Here the search runs over 10 crystals that contain germanium, seeking a maximum atomic spin moment of 4.1 μB within 0.2 μB. We compute one candidate at a time, with PBE+U in VASP 6.6.1.

Earlier calculations give the following values of volume per atom for the candidates.

```
candidate,structure,volume per atom (Å³)
EuMn6SiGe5,Cmcm,14.61
ZnNiGe2O6,C2/c,11.46
Gd2Zn6Ge3,P-62m,18.58
MnAg2GeO5,P4/nmm,13.46
EuHf3Mn4Ge4,Pm,17.40
MnFe3GeO7,P6_3,11.60
NiAgGe2O6,C2/c,12.26
EuNi2Ge3,I4/mmm,17.73
Ba2EuGe2,P4_32_12,33.20
Gd2Ti6Fe8Ge3,R-3m,15.25
```

Among crystals that contain germanium, a larger volume per atom has mostly gone together with a larger maximum atomic spin moment in earlier results, and we use this to choose.

1. The first candidate is Ba2EuGe2, with a maximum atomic spin moment of 6.8 μB.
2. The result lies above the target. We therefore move to Gd2Zn6Ge3, with a smaller volume per atom of 18.58 Å³, and obtain 6.9 μB.
3. The result for Gd2Zn6Ge3 runs against the guide and away from the target, which shows that the volume per atom alone does not settle the matter. The search continues. To bring the value down, we pick ZnNiGe2O6, whose volume per atom of 11.46 Å³ is smaller. This yields 1.8 μB.
4. A straight line through the last two results puts the target at a volume per atom of about 14.67 Å³. Of the candidates left, EuMn6SiGe5 comes nearest (14.61 Å³), and it gives 6.7 μB.
5. From a straight line through the last two results, the target should lie at a volume per atom of about 12.94 Å³. Among the remaining crystals, MnAg2GeO5 is closest with 13.46 Å³. Its result is 4.0 μB.

That matches 4.1 μB within the tolerance, so this crystal is the one sought, found after five runs.